## Which of the crystals that contain aluminium has the wanted band gap

Our target is a band gap of 3.07 eV, with a tolerance of 0.20 eV, somewhere among 11 crystals that contain aluminium. We calculate the candidates one by one with GLLB-SC in GPAW. The crystal structures were relaxed beforehand with PBEsol, a different method from the one used for these values. To guide the choice, here is the mean atomic mass of every candidate, known before the search.

| candidate | structure | mean atomic mass (u) |
|---|---|---|
| AlSb | wurtzite | 74.4 |
| Al2GaP3 | P3m1 | 36.1 |
| Al3BN4 | C2/m | 18.5 |
| AlAs | wurtzite | 51.0 |
| AlInO3 | P6_3/mmc | 38.0 |
| AlN | wurtzite | 20.5 |
| AlP | wurtzite | 29.0 |
| Al2SbAs | P-4m2 | 62.7 |
| AlGa7N8 | P3m1 | 39.2 |
| AlH3 | R-3c | 7.5 |
| AlNO4 | P2_1 | 17.5 |

In earlier results for crystals that contain aluminium, the band gap has mostly been smaller where the mean atomic mass is higher, so the mean atomic mass serves as a guide for picking candidates.

Our first calculation, for AlGa7N8, gives a band gap of 3.45 eV.

Too high, so we choose a higher mean atomic mass. The next candidate is AlAs (51.0 u), which gives 2.94 eV.

This crystal therefore meets the target of 3.07 eV, and the search is complete after two runs.